The search looked for a longitudinal speed of sound of 7.196 km/s, within 0.090 km/s, among 10 crystals that contain zirconium. Each candidate was calculated in turn in ABINIT at the PBEsol level.

Earlier calculations had given the volume per atom for each candidate, listed in the table below.

| candidate | structure | volume per atom (Å³) |
|---|---|---|
| Zr2TiOs3 | P-3m1 | 16.23 |
| ZrCoAs | half-Heusler | 16.01 |
| ZrTaCN | P4/mmm | 11.37 |
| ZrSnO3 | cubic perovskite | 14.07 |
| ZrN | rock salt | 11.80 |
| Ba2ZrPbO6 | P4/mmm | 15.15 |
| ZrC | rock salt | 12.74 |
| Ba2ZrSnO6 | P4/mmm | 14.37 |
| ZrO2 | P4_2/nmc | 11.07 |
| ZrGeO3 | cubic perovskite | 13.66 |

The search was guided by a trend seen earlier for crystals that contain zirconium: where the volume per atom was larger, the longitudinal speed of sound was mostly lower.

The first candidate was Ba2ZrPbO6, whose longitudinal speed of sound came out as 5.843 km/s. A candidate with a smaller volume per atom was needed because the result was too low. ZrC, with 12.74 Å³, gave 8.319 km/s. Drawing a straight line through the previous two results pointed to a volume per atom of about 13.83 Å³. Among those left, ZrGeO3 (13.66 Å³) was closest. Its result was 7.146 km/s. This crystal matched the target of 7.196 km/s, and the search was ended after three runs.